**Search over pressure for a target band gap in ZnAg2SnS4 (I-42m)**

Goal: a band gap of 0.74 eV (within 0.01 eV) for ZnAg2SnS4 (I-42m), reached by changing the pressure. Calculations were done with r2SCAN in VASP. Only the settings 0, 1.5, 3, 4.5 and 6 GPa were available for the runs.

A first run was made at 0 GPa and gave 0.67 eV.

After the first run at the end of the range gave too low a value, the only settings left were on one side of it. We ran 3 GPa next. The result was 0.74 eV. With that, the target was met and the search was closed.